To find which of 11 crystals of space group P4/mmm has a maximum lasting d-shell moment of 2.057 μB within 0.100 μB, candidates are calculated singly with PBEsol+DMFT in w2dynamics. Geometries were taken from a prior relaxation with PBEsol. DMFT describes the paramagnet at 600 K.

Earlier calculations provide the maximum instantaneous d-shell moment of all candidates. They are listed here.

```
candidate,max. instantaneous moment of a d shell (μB)
Ti2Al5Co,1.65
MnZn2,3.03
Mn4Al5Fe,2.75
Al2GaCo3,1.34
Mn4FeCo3,3.36
FePd3,3.08
CrPt,2.56
Co2NiIr,1.62
Fe6NiGe,2.46
Sc2GaCo,1.49
ZnFe2Co4Si,2.74
```

Earlier results for crystals of space group P4/mmm show that those with a larger maximum instantaneous d-shell moment mostly have a larger maximum lasting d-shell moment. This trend guided the choice of candidates.

1. First, Mn4FeCo3 is calculated: 3.096 μB.
2. With the value too high, the next candidate is ZnFe2Co4Si, with a smaller maximum instantaneous d-shell moment (2.74 μB). It yields 2.534 μB.
3. The target lies below this value, so Fe6NiGe, at a smaller maximum instantaneous d-shell moment of 2.46 μB, is calculated next: 2.087 μB.

This is the crystal that was looked for, and the search ends.